This section determines the pressure at which the elastic constant C44 of BAs (zinc blende) equals 154.9 GPa to within 0.9 GPa, using PBEsol calculations in Quantum ESPRESSO 7.5. Only the settings 0, 2.5, 5 and 10 GPa are accessible to the calculations.

A first calculation at 0 GPa gives 150.0 GPa. The search began at an extreme of the available settings. The value obtained there was too low, which leaves only settings on one side. Of these, 5 GPa is taken next and gives 159.3 GPa. A straight line through the last two runs reaches the target at about 2.6 GPa. The nearest available setting, 2.5 GPa, gives 154.8 GPa. Since this is within the tolerance, the search terminates here, having required three runs.